# Finding the share of Si replaced by Ti that gives SiO2 (P3_121) a target maximum zone-centre vibration frequency

Target: a maximum zone-centre vibration frequency of 979.80 cm⁻¹ for SiO2 (P3_121), within 10.00 cm⁻¹. The setting varied is share of Si replaced by Ti, and each run is carried out with PBE in the unnamed plane-wave code. The workflow supports runs at the following settings only: 0, 33.3, 66.7 and 100 %.

We start at 100 %, which gives 953.59 cm⁻¹. With the first run at the limit of the range giving too low a value, the remaining settings all lie on one side of it. Of these, 66.7 % is taken next. The result is 1025.08 cm⁻¹. The workflow reports no suitable setting. The target, 979.80 cm⁻¹, falls between the results of the adjacent settings 66.7 % and 100 %, and neither is within the tolerance. 100 % is the closer, giving 953.59 cm⁻¹. A linear estimate puts the crossing at about 88 %.